Among 10 crystals that contain zinc, we looked for one with a minimum direct gap of 2.08 eV, within 0.07 eV. The minimum direct gap was calculated with LDA in FLEUR, candidate by candidate. The crystal structures had been relaxed with rev-vdW-DF2 before these calculations. Each candidate came with a known mean atomic mass, shown below.

| candidate | mean atomic mass (u) |
|---|---|
| ZnGeO2 (P4/nmm) | 42.50 |
| Zn2GeTe3 (P3m1) | 97.70 |
| ZnHgSe2 (P-3m1) | 105.98 |
| ZnPbO2 (P4mm) | 76.14 |
| Zn3Se2S (P4/nmm) | 64.36 |
| Zn2PbTe3 (P3m1) | 120.13 |
| ZnSnSeS (R3m) | 73.78 |
| ZnPbSeS (P3m1) | 95.90 |
| ZnGeO2 (P4mm) | 42.50 |
| ZnI2 (R-3m) | 106.39 |

Among crystals that contain zinc, a higher mean atomic mass had mostly gone with a smaller minimum direct gap in earlier results. We used this to choose.

First came ZnSnSeS. Its minimum direct gap was 0.80 eV. Too low. The next candidate needed a lower mean atomic mass. ZnGeO2 (P4/nmm) had 42.50 u and gave 2.03 eV. That result lay within the tolerance. This was the crystal looked for, found after two runs.